The task: find the pressure at which Ti3Ta2Nb2N7 (R3m) has a lattice parameter c of 53.06 Å, within 0.03 Å. We use PBE in VASP for each run. The calculations can be done at 0, 3, 6 and 12 GPa. No other settings are available.

We start at 0 GPa. The result is 53.37 Å. The last value was too high. Since pressure usually shortens the lattice parameters, the right move is toward 3 GPa. The result there is 53.20 Å. Draw a straight line through the last two results. It hits the target near 5.5 GPa. We run at 6 GPa, the closest setting we have, and get 53.04 Å. This is close enough to the target of 53.06 Å, and we stop after three runs.

For reference, the table collects every run described so far. They appear in the order they were made.

```
pressure (GPa)  c (Å)
0               53.37
3               53.20
6               53.04
```